The share of In replaced by Al at which In4Sb3As (P-43m) reaches the wanted estimated Vickers hardness

Our aim was to tune the share of In replaced by Al until the estimated Vickers hardness of In4Sb3As (P-43m) came within 0.07 GPa of 4.63 GPa. All runs were done in VASP with PBEsol. The calculations could be done at 25, 50, 75 and 100 % only.

We started at 50 % and got 3.89 GPa.

The result is too low. With only one point the direction is unclear, so we checked 100 % as well: 4.66 GPa.

That lies within the tolerance of the target, so no more runs are needed.